Our aim is a crystal with an electron affinity of 5.897 eV, within 0.090 eV, among 10 single layers. We calculate candidates one after the other with PBE in GPAW.

The following table collects the band gap of the candidates from earlier calculations.

```json
[
  {"candidate": "Ge4TeS3", "band gap (eV)": 1.24},
  {"candidate": "VS2", "band gap (eV)": 0.00},
  {"candidate": "NiCl2", "band gap (eV)": 1.21},
  {"candidate": "Pb4TeSe3", "band gap (eV)": 1.06},
  {"candidate": "LiBiBr4", "band gap (eV)": 2.49},
  {"candidate": "AlB3N4", "band gap (eV)": 4.08},
  {"candidate": "Cd2Br3Cl", "band gap (eV)": 3.28},
  {"candidate": "GeSn2Sb6Te12", "band gap (eV)": 0.64},
  {"candidate": "MgHgBr4", "band gap (eV)": 2.18},
  {"candidate": "Hf2SnSeS5", "band gap (eV)": 0.79}
]
```

For single layers, earlier results show that the electron affinity mostly falls as the band gap rises, with a larger band gap giving a smaller electron affinity. This steers the search. Our first calculation, for MgHgBr4, yields an electron affinity of 4.834 eV. The last value lies below the target, so the next candidate needs a smaller band gap. We choose NiCl2 (1.21 eV), which gives 5.425 eV. By linear estimate from the last two results, the target lies near a band gap of 0.44 eV. The closest remaining candidate, GeSn2Sb6Te12 at 0.64 eV, gives 4.292 eV. For GeSn2Sb6Te12, the value moves the wrong way despite its band gap. So band gap is not the only factor, and the search continues. We are below the target and move to a smaller band gap: VS2, at 0.00 eV, yields 5.892 eV. This crystal meets the criterion, and the search closes.